### Finding the share of Ge replaced by Si that gives Pt3Ge2 (Cmcm) a set volume per atom

At which share of Ge replaced by Si does the volume per atom of Pt3Ge2 (Cmcm) come to 15.9 Å³, within 0.1 Å³? We find out with MACE-MPA-0 in MACE. The runs exist for 0, 25, 50, 75 and 100 %, and for no other settings.

We begin with 0 %. This gives 16.4 Å³.

The first run used a setting at one end of the range and gave a value that is too high. Only settings on one side remain. The next run therefore uses 25 %, which gives 16.1 Å³.

The last two runs give a linear estimate of about 42 %. We choose 50 %, the closest setting, and find 15.9 Å³.

This meets the target of 15.9 Å³. The search ends.